### Selecting among crystals with the rutile structure that contain oxygen by density of states near the Fermi level

The aim here is to find which of 8 crystals with the rutile structure that contain oxygen has a density of states near the Fermi level of 0.31 states/eV per atom within 0.01 states/eV per atom, calculating the density of states near the Fermi level with r2SCAN in GPAW 26.7.0 for one candidate at a time. The calculations start from structures that had already been relaxed with PBEsol.

Known values of the mean atomic mass for all candidates are collected in the following table.

\begin{tabular}{lr}
\hline
candidate & mean atomic mass (u) \\
\hline
PdO2 & 46.14 \\
OsO2 & 74.08 \\
IrO2 & 74.74 \\
RhO2 & 44.97 \\
WO2 & 71.95 \\
RuO2 & 44.36 \\
PtO2 & 75.69 \\
NbO2 & 41.63 \\
\hline
\end{tabular}

The choice of candidates was guided by a trend seen earlier for crystals with the rutile structure that contain oxygen: where the mean atomic mass is higher, the density of states near the Fermi level is mostly lower.

1. For PdO2, the first candidate, the calculated density of states near the Fermi level is 0.60 states/eV per atom.
2. Being too high, the result leads to IrO2, a candidate with a higher mean atomic mass of 74.74 u. Its calculation gives 0.47 states/eV per atom.
3. To bring the value down, the search moves to a higher mean atomic mass and takes PtO2 (75.69 u), which gives 0.30 states/eV per atom.

That matches 0.31 states/eV per atom within the tolerance, so this crystal is the one being looked for.